**Screening crystals that contain germanium for a wanted value of the effective hole mass**

This experiment searches 11 crystals that contain germanium for an effective hole mass of 1.570 mₑ, allowing 0.100 mₑ either way. Each candidate is calculated separately with PBEsol, using GPAW 26.7.0.

Before the search starts, the band gap of the candidates is already available from earlier calculations. The values are collected here.

| candidate | structure | band gap (eV) |
|---|---|---|
| ZrHfSi2Ge4O16 | C2/m | 1.7 |
| Hf2GeSnO8 | P2/m | 1.9 |
| SiGe3Sn2N8 | C2/m | 0.9 |
| Si6GeSnO16 | C2 | 3.9 |
| Si4Ge3SnC8 | R3m | 1.2 |
| TiGe2SnO6 | P4/mmm | 1.5 |
| Be2SiGeAs2P2 | P1 | 0.6 |
| Si3Ge | Pmm2 | 0.3 |
| Al2Ga2GeO8 | C2/m | 2.9 |
| CsGeCl3 | P2_1/m | 3.6 |
| GeAs2CO | Cc | 0.7 |

For crystals that contain germanium, earlier results suggest that the band gap and the effective hole mass mostly rise together. Candidates with a larger band gap are therefore expected to have a larger effective hole mass. The first run is for Si3Ge and gives 0.183 mₑ. Because the last result falls short of the target, Hf2GeSnO8 is taken next for its larger band gap of 1.9 eV. Its result is 1.752 mₑ. A linear estimate from the last two results places the target near a band gap of 1.7 eV. The closest remaining candidate is ZrHfSi2Ge4O16, with 1.7 eV, which yields 1.672 mₑ. The result lies above the target, which points to a smaller band gap. The next candidate is TiGe2SnO6, with 1.5 eV, and it gives 1.333 mₑ. The search ends here without a match. From the results so far and the rule that guided the search, the wanted crystal should have a band gap between 1.5 eV and 1.7 eV, but none of the untried candidates falls in that range. The closest result was that of ZrHfSi2Ge4O16, with 1.672 mₑ.